# Screening crystals of space group C2/m for a set value of transverse speed of sound

This report tracks a search among 11 crystals of space group C2/m for a transverse speed of sound of 4.17 km/s within 0.10 km/s, using MACE-MPA-0 in MACE, one candidate per run. The volume per atom of each candidate is known from earlier calculations:

| candidate | volume per atom (Å³) |
|---|---|
| Co3Pd2Si10 | 14.20 |
| TiZnO3 | 12.03 |
| Hf5C2N3 | 11.90 |
| Hf5NbC6 | 12.35 |
| Pb6Se5S | 29.73 |
| ZrTi5N6 | 10.05 |
| Pb2SeS | 28.74 |
| LaY5Ta2O14 | 13.77 |
| ZrHfTi4N6 | 10.46 |
| ZnTl2SnS4 | 24.22 |
| Lu2ScAlO6 | 11.29 |

In earlier results for crystals of space group C2/m, the transverse speed of sound is mostly lower where the volume per atom is larger. This is used to pick candidates.

The first candidate is ZrTi5N6, with a transverse speed of sound of 5.01 km/s. This is too high, so next is a crystal with a larger volume per atom: Co3Pd2Si10, with 14.20 Å³. It gives 3.10 km/s. A straight line through the last two results meets the target at a volume per atom of about 11.88 Å³, so we calculate Hf5C2N3, the nearest remaining at 11.90 Å³, and get 3.70 km/s. Linear estimate from the last two results: volume per atom about 10.10 Å³. Nearest remaining: ZrHfTi4N6, with 10.46 Å³, giving 4.26 km/s. This crystal is therefore the one looked for. Search complete after four runs.